## Finding a wanted ionisation energy among films that contain germanium

Among 10 films that contain germanium, we look for an ionisation energy of 4.47 eV, give or take 0.10 eV. The candidates are calculated one after another using PBE in CP2K. Earlier calculations give the band gap of each candidate, listed below.

```
candidate           crystal structure                    film  band gap (eV)
Si3Ge2Sn2C3(11-20)                R3m                   7.3 Å          0.199
MgGeO3(001)                      C2/m                  22.9 Å          1.291
Na2ZnGeO4(010)                   C2/m                   7.6 Å          1.231
In2Ge2O7(110)                    C2/m                   5.3 Å          1.476
Si4Ge(100)                       C2/m        11.3 Å, H-capped          1.194
SiGeN2O(100)                     P2_1                   4.8 Å          2.656
Si2GeO6(001)                        –  8 Å, Ge at the surface          0.942
GePb3C2(11-20)                   P3m1                   4.0 Å          0.501
SiGe(10-10)                  wurtzite        10.3 Å, H-capped          0.918
Ge5Te3SeS(010)                     Cm                   8.2 Å          0.898
```

Earlier results give us a hint for films that contain germanium. Those whose band gap is larger mostly have an ionisation energy that is higher, so we pick candidates with that in mind. The first candidate is GePb3C2(11-20), with an ionisation energy of 4.63 eV. With the result above the target, the next choice is Si3Ge2Sn2C3(11-20), which has a smaller band gap of 0.199 eV. Its result is 4.57 eV. With this result within the tolerance, we have found our crystal after two runs in total.